Pressure required for a given refractive index at 589 nm with excitons in Cl (Cmce)

Target: refractive index at 589 nm with excitons of Cl (Cmce) equal to 2.089, within 0.020. The pressure needed is found from G0W0+BSE calculations in VASP. The crystal structures had been relaxed beforehand with HSE06+D3. Calculations can be carried out at 0, 1.5, 3 and 6 GPa and at no other settings.

A first run at 0 GPa gives 1.610. Since the first run, at the outermost setting, came out too low, the search is confined to the settings on one side of it. The next run, at 3 GPa, gave 1.916. The linear estimate is about 4.7 GPa. Nearest setting: 6 GPa. Result: 2.087. This falls within the tolerance, so no further settings were tried.